At which biaxial strain in the (110) plane does the minimum direct gap of GaN (zinc blende) reach 1.451 eV, within 0.020 eV? Calculations with PBE in CP2K answer this. Runs can be made at -2.4, -1.2, 0, +1.2 and +2.4 % only.

The first run is made at +1.2 %. The result is 1.262 eV. This lies below the target. To find the direction, a run at +2.4 % follows. It yields 1.067 eV. A straight line through the last two runs reaches the target at about 0.0 %. The nearest available setting is 0 %. It gives 1.449 eV. The value is within the tolerance of the target, so the search stopped.